### Tuning the formation energy of MgZnCd2O4 (Amm2) by share of O replaced by S

We seek the share of O replaced by S that brings the formation energy of MgZnCd2O4 (Amm2) to −0.8265 eV/atom, within 0.0400 eV/atom, using MACE-MPA-0 calculations in MACE 0.3.16. Given: calculations can be carried out at 0, 25, 50, 75 and 100 % and at no intermediate or further setting.

First run, at 75 %: −1.0004 eV/atom. The result falls short of the target. To find the direction, a second run is made at 50 %, giving −1.2605 eV/atom. Estimate (straight line, last two runs): 92 %. Available setting closest to it: 100 %, with −0.8456 eV/atom. The result lies within the tolerance around the target −0.8265 eV/atom. The search stops after three runs.